Here is a search problem. Which of these 12 crystals of 5 elements has a formation energy of -2.018 eV/atom to within 0.100 eV/atom? We answer it with VASP at the r2SCAN level, one candidate after another. We start from the mean nearest-neighbour distance of the candidates, which earlier calculations provide:

| candidate | structure | mean nearest-neighbour distance (Å) |
|---|---|---|
| RbCaCO3F | P-6m2 | 1.7992 |
| Al2In4B2Sb3As5 | Amm2 | 2.3811 |
| K4NbVAg2S8 | F222 | 2.5360 |
| Mg3CdSi2Ge2N8 | P1 | 1.8607 |
| Ag2HgSnSe2S2 | Cm | 2.5081 |
| Ag2HgSnTe2S2 | Fmm2 | 2.5837 |
| NaSrNbBiO6 | F-43m | 2.1855 |
| Ti4Ta2WMoSi8 | Amm2 | 2.6124 |
| K2Sc2TeSO2 | Pmm2 | 2.3405 |
| LaLu5ScAlO12 | Cm | 2.0382 |
| Rb2SnI4BrCl | I4mm | 2.9958 |
| ZrCuAgHgS4 | I-4 | 2.3814 |

For crystals of 5 elements, earlier results show the mean nearest-neighbour distance and the formation energy mostly rising together, so a larger mean nearest-neighbour distance suggests a higher formation energy. That guides our choice.

1. First up is RbCaCO3F, with a result of -2.622 eV/atom.
2. Since the result is too low, LaLu5ScAlO12 comes next. Its mean nearest-neighbour distance of 2.0382 Å is larger. The calculation gives -3.735 eV/atom.
3. The result for LaLu5ScAlO12 moved away from the target, against the rule of thumb. So the mean nearest-neighbour distance is not all that counts here. Since the result is too low, K4NbVAg2S8 comes next. Its mean nearest-neighbour distance of 2.5360 Å is larger. The calculation gives -1.158 eV/atom.
4. A linear estimate from the last two results suggests a mean nearest-neighbour distance of roughly 2.3699 Å. We take Al2In4B2Sb3As5, whose mean nearest-neighbour distance of 2.3811 Å is nearest, and get -0.101 eV/atom.
5. So Al2In4B2Sb3As5 did not behave as the rule of thumb predicts. The mean nearest-neighbour distance does not tell the whole story, but we continue the search. Since the result exceeds the target, the next candidate has a smaller mean nearest-neighbour distance. This is NaSrNbBiO6 (2.1855 Å), which gives -2.289 eV/atom.
6. From the last two results, a straight line points to a mean nearest-neighbour distance of about 2.2097 Å. Among those left, K2Sc2TeSO2 is closest with 2.3405 Å. The calculation gives -2.080 eV/atom.

The result is close enough, so the search can stop here with this crystal.